**The pressure at which GaInP2 (P3m1) reaches a target lattice parameter c**

We determine the pressure at which GaInP2 (P3m1) has a lattice parameter c of 6.6019 Å. The tolerance is 0.0030 Å. Calculations use PET-OMat-S+D3(BJ) as implemented in UPET. Calculations are available only at 0, 0.5, 1 and 1.5 GPa.

We start at 0 GPa. This gives 6.6069 Å.

The result to date is too high. The next step follows from the fact that pressure usually shortens the lattice parameters. Setting 1 GPa gives 6.5805 Å.

The values at 0 GPa and 1 GPa lie on either side of the target. A run at 0.5 GPa in between yields 6.5935 Å.

The target of 6.6019 Å lies between the results for 0 GPa and 0.5 GPa. These are neighbouring settings. Neither result lies within the tolerance. The closest is 0 GPa, with 6.6069 Å. Linear interpolation reaches the target at about 0.19 GPa.